**Screening films that contain zinc by work function**

The goal is a work function of 4.809 eV, within 0.040 eV. The candidates are 12 films that contain zinc. We calculate them one after the other with PBEsol, using the unnamed code.

We already know the mean nearest-neighbour distance of every candidate from earlier calculations:

| candidate | crystal structure | film | mean nearest-neighbour distance (Å) |
|---|---|---|---|
| Ti2ZnSn(110) | Pmmm | 4.7 Å | 2.71 |
| Li2Zn5Ga5Cu3Ir5(100) | – | 10 Å, Li at the surface | 2.57 |
| Mn5Zn2Al3Co10(110) | – | 10 Å, Zn at the surface | 2.39 |
| Mg9Zn4Cu2O15(100) | – | 13 Å, Cu at the surface | 2.02 |
| Zn2NiPt(110) | Pmmm | 8.6 Å | 2.51 |
| Zn3Ga3CuAu2(10-10) | – | 12 Å, Cu at the surface | 2.55 |
| Zn4NiCuPt2(110) | – | 9 Å, Cu at the surface | 2.54 |
| Zn2NiCu(110) | Pmmm | 4.2 Å | 2.47 |
| SrZnGaPt(11-20) | R3m | 10.9 Å | 2.65 |
| Zn2Al7(10-10) | P-31m | 16.9 Å | 2.74 |
| Zn5Ga5Cu3Au2Ir5(100) | – | 10 Å, Au at the surface | 2.57 |
| Mg3Zn2O5(100) | C2/m | 12.9 Å | 2.01 |

This rule holds for films that contain zinc in earlier results: if the mean nearest-neighbour distance is larger, the work function is mostly smaller. It guides the search. The first candidate is Mg9Zn4Cu2O15(100). The calculation gives 5.771 eV. The result is too high, so we go to a larger mean nearest-neighbour distance. The next candidate is Zn2NiCu(110) (mean nearest-neighbour distance 2.47 Å). We get 4.673 eV. We draw a straight line through the last two results. It points to a mean nearest-neighbour distance of about 2.41 Å. The closest remaining crystal is Mn5Zn2Al3Co10(110) (2.39 Å). Its result is 4.831 eV. This is the crystal we were looking for.